I am looking for the share of Si replaced by V at which the volume per atom of ZrRuSi (P-62m) comes to 15.84 Å³ (within 0.04 Å³), using r2SCAN in the unnamed code. I have set up calculations at 0, 33.3, 66.7 and 100 % only. Settings between these values are not possible.

At 100 % I get 16.73 Å³. Since the first value, taken at one end of the available settings, was too high, the remaining candidates all lie on a single side. Next comes 66.7 %, and it gives 16.44 Å³. I kept going in the same direction, to 0 %, since the last step was not large enough. This gave 15.86 Å³. That is close enough to the target of 15.84 Å³, and the search ends here.